Using PET-OMAD-S in UPET, we searched for the thickness of a film with (010) faces at which VTlO3 (Pbcm) has a mean nearest-neighbour distance of 1.8904 Å, within 0.0020 Å. Only 5.5, 11, 16.4 and 21.9 Å are available as settings for the runs.

At 5.5 Å, the result is 1.8526 Å.

Since the first run used an extreme setting and came out too low, the search could only continue in one direction. 11 Å was next and gave 1.8778 Å.

The target was not yet reached, so we went on to 16.4 Å. It gives 1.8918 Å.

This is within the tolerance, and the search ends.